### Selecting one of the crystals of space group P-6m2 by its minimum direct gap

A minimum direct gap of 0.5 eV, within 0.1 eV, is sought among 8 crystals of space group P-6m2. Candidates are calculated one after another with WC in SIESTA 5.4.2.

The volume per atom of every candidate is known from earlier calculations. It is listed in the following table.

```
candidate  volume per atom (Å³)
LiO                        8.42
GaInBi2O6                 14.69
Sc5AlN6                   12.74
SiGe                      21.72
AlGaIn2O6                 11.39
MgZnO2                    11.23
Mg2ScSe3F                 18.35
KCaCO3F                   14.14
```

For crystals of space group P-6m2, earlier results link a larger volume per atom with a smaller minimum direct gap in most cases. The choice of the next candidate followed this rule. First, AlGaIn2O6 is tried. It gives a minimum direct gap of 2.0 eV. The result is too high. The next crystal, Mg2ScSe3F, has a larger volume per atom of 18.35 Å³. It yields 1.6 eV. This is too high. A crystal with a larger volume per atom is next. This is SiGe, with a volume per atom of 21.72 Å³. It gives 0.5 eV. This crystal is the one sought. The search needed three runs in total.